Density of states near the Fermi level of YNi2Si2 (I4/mmm) as a function of strain along [001] under uniaxial stress

We want to know the strain along [001] under uniaxial stress at which YNi2Si2 (I4/mmm) has a density of states near the Fermi level of 0.573 states/eV per atom, to within 0.005 states/eV per atom. The runs below were done with PBEsol in FLEUR. Keep in mind that runs exist for -2, -1, 0, +1 and +2 % only.

Starting at 0 %, we obtain 0.618 states/eV per atom.

That is too high, and one run alone does not show which way to go, so a second run is made at -2 %. It gives 0.574 states/eV per atom.

Since this is within the tolerance, the search is complete.